Here the task is to pick, out of 14 crystals of space group R-3m, one whose bulk modulus is 220.10 GPa, within 9.00 GPa. Each candidate is run separately with PBEsol in Quantum ESPRESSO. Based on earlier calculations, the candidates have the following volume per atom:

| candidate | volume per atom (Å³) |
|---|---|
| TaAlC2 | 10.32 |
| YAlN2 | 11.30 |
| LiYSe2 | 22.22 |
| Y2ScAlN4 | 12.00 |
| KScO2 | 13.40 |
| KRhO2 | 12.34 |
| Sc2ZrB6 | 9.91 |
| RbLaS2 | 29.73 |
| Cs2ClF | 32.66 |
| Hf2TiB6 | 9.35 |
| NaInF2 | 15.15 |
| Al2AsP | 17.03 |
| SrCa3O4 | 14.34 |
| InAlN2 | 10.40 |

The choice is guided by a trend seen in earlier results for crystals of space group R-3m: a larger volume per atom mostly goes with a lower bulk modulus. For KRhO2, the first candidate, the calculation gives 129.59 GPa. That is too low, so a crystal with a smaller volume per atom comes next: Hf2TiB6, whose volume per atom is 9.35 Å³. It gives 262.43 GPa. Based on a straight line through the previous two results, a volume per atom of about 10.30 Å³ should do it. That makes TaAlC2 (10.32 Å³) the best choice left, and it gives 261.44 GPa. To bring the value down, Y2ScAlN4 is next, as its volume per atom is larger (12.00 Å³). The result is 192.67 GPa. From a linear estimate, the target should be near a volume per atom of 11.33 Å³. Among the remaining crystals, YAlN2 (11.30 Å³) is closest and gives 198.31 GPa. With the last result too low, InAlN2 follows (volume per atom 10.40 Å³, which is smaller), and it gives 214.74 GPa. Close enough: this is the crystal that was wanted.